The density of AlIn2Sb2P (Cm) is to reach 4.788 g/cm³ within 0.006 g/cm³. The biaxial strain in the (001) plane needed is found by calculations with optB88-vdW in CP2K. Calculations can be run at -0.8, 0, +0.8 and +1.6 % and at no other settings.

At -0.8 % the value is 4.831 g/cm³. The result is too high, and stretching a crystal usually lowers its density. The search therefore continues with 0 %, giving 4.788 g/cm³. The search is complete after two runs, as this result lies within tolerance.